Finding the biaxial strain in the (001) plane that gives Mg4ReN4 (P-43m) a chosen volume per atom

The volume per atom of Mg4ReN4 (P-43m) is to be brought to 13.5 Å³, within 0.1 Å³, by a suitable choice of biaxial strain in the (001) plane. The calculations use MACE-MPA-0 in MACE. Runs are possible at -3, -1.5, 0, +1.5 and +3 %, and not at any setting in between.

The search starts at 0 %, with a result of 12.7 Å³. It is known that stretching a crystal usually gives it more volume. As the value obtained so far is too low, the search moves to +1.5 %, and the result there is 13.0 Å³.

Following a straight line through the last two runs, the target lies near +4.0 %. The next run uses +3 %, the nearest setting, and gives 13.4 Å³. This meets the target of 13.5 Å³ within the tolerance, and no further runs are needed.